The aim was an in-plane stress of 0.4 GPa for Te (P3_221), to within 0.1 GPa, by adjusting the biaxial strain in the (0001) plane. The calculations used PBE+D3(BJ) in Quantum ESPRESSO. The available settings are limited to -2, -1, +1 and +2 %, so the answer has to be taken from among these.

At +2 %, the calculation gives 0.8 GPa. At this point the result is too high. It is known that more stretching needs more tensile stress, so the search moves to -1 %. This gives -0.5 GPa. A straight line through the last two runs reaches the target at about +1.1 %. The nearest available setting is +1 %, which gave 0.4 GPa. The result is within the tolerance, which ends the search after three runs.